The target is a substitution energy of 5.3 eV, within 0.2 eV, among 11 point defects in crystals that contain titanium. We evaluate the candidates singly with HSE06 in the unnamed plane-wave code.

Earlier calculations give the change in volume per atom of each candidate, as the table lists.

| candidate | crystal structure | defect | change in volume (%) |
|---|---|---|---|
| TiO2 | rutile | Mo-doped, cell of 48 atoms | 0.664 |
| Ti2AlN | P6_3/mmc | Bi-doped, cell of 32 atoms | 4.190 |
| TiTaAl2 | P4/mmm | Zn-doped, cell of 32 atoms | -0.147 |
| TiAl | P4/mmm | Ge-doped, cell of 32 atoms | -0.499 |
| Ti2PdPt9 | P4/mmm | Cu-doped, cell of 24 atoms | -0.672 |
| TiAu | P4/nmm | Cd-doped, cell of 32 atoms | 0.461 |
| Ti2InN | P6_3/mmc | Zr-doped, cell of 32 atoms | 1.687 |
| SrTiO3 | I4/mcm | Mo-doped, cell of 40 atoms | 0.974 |
| BaTiO3 | R3m | Br-doped, cell of 35 atoms | 5.761 |
| Ti3AlC | Pm-3m | Nb-doped, cell of 40 atoms | 0.389 |
| TiS | NiAs type | Sn-doped, cell of 36 atoms | 3.922 |

The search draws on earlier results for point defects in crystals that contain titanium, in which the substitution energy is mostly higher where the change in volume per atom is larger. For Zn-doped TiTaAl2, the first candidate, we obtain a substitution energy of 0.6 eV. Too low. The next candidate, Sn-doped TiS, has a larger change in volume per atom (3.922 %) and yields 5.4 eV. That matches the target of 5.3 eV, and the search stops after two runs.